The linear thermal expansion coefficient at 300 K should be 6.30 ×10⁻⁶/K, within 1.00 ×10⁻⁶/K. Candidates: 14 crystals of three elements, calculated in turn with PBEsol in Quantum ESPRESSO. From earlier calculations, the shear modulus of each candidate is known:

| candidate | shear modulus (GPa) |
|---|---|
| ScInPd2 (Heusler) | 42.7 |
| Sc2AlN3 (P-3m1) | 160.3 |
| AlHO2 (Pmn2_1) | 152.2 |
| CsRb3I4 (Pm-3m) | 5.0 |
| CaCd2Sb2 (P-3m1) | 20.5 |
| Ti2VC3 (I4/mmm) | 204.4 |
| Zr2TiB6 (R-3m) | 244.3 |
| Pb4TeSe3 (Pm-3m) | 28.6 |
| KNaTe (P4/nmm) | 9.9 |
| Al2CdTe4 (I-4) | 17.4 |
| TlAgSe (Pnma) | 14.2 |
| La3PbTe4 (Pm-3m) | 22.3 |
| HfTiB4 (Pmmm) | 257.2 |
| BaMoO4 (I4_1/a) | 25.1 |

The choice of candidates follows a trend seen earlier for crystals of three elements. Those with a higher shear modulus mostly have a smaller linear thermal expansion coefficient at 300 K.

1. The search starts at HfTiB4, which gives a linear thermal expansion coefficient at 300 K of 4.78 ×10⁻⁶/K.
2. The result is too low. Moving to a lower shear modulus, Ti2VC3 at 204.4 GPa gives 6.42 ×10⁻⁶/K.

That is within the tolerance around the target of 6.30 ×10⁻⁶/K, so this crystal is the answer. The search took two runs.